The aim here is to find the biaxial strain in the (001) plane at which Cs2ZrI6 (Fm-3m) has an electronic permittivity of 4.71, give or take 0.01, using calculations with PBEsol in VASP. The calculations can only be run at a fixed set of settings, however: -1.6, -0.8, 0, +0.8 and +1.6 %.

Starting at −0.8 %, we obtain 4.83. The result lies above the target. To learn which way to move, we need a second point, so the next run is at +0.8 %. It comes out at 4.72. That is within the tolerance, so the search stops here.